Search over pressure for a chosen volume per atom in Cs2AgSbCl6 (Fm-3m)

Runs with r2SCAN in GPAW are used to locate the pressure at which the volume per atom of Cs2AgSbCl6 (Fm-3m) equals 28.46 Å³, within 0.30 Å³. Runs can be set up at 0, 2, 4 and 6 GPa. Intermediate settings are not possible.

First run at 0 GPa: 30.64 Å³. With the value too high, 4 GPa is taken next, since pressure lowers the volume per atom. Obtained: 27.66 Å³.

From a linear estimate through the last two points, the target lies at about 2.9 GPa. The nearest setting available is 2 GPa, which gives 28.92 Å³. 2 GPa and 4 GPa are adjacent settings. The target 28.46 Å³ lies between their results, but neither is within tolerance. Closest: 2 GPa, with 28.92 Å³. Linear interpolation between the two reaches the target at about 2.7 GPa.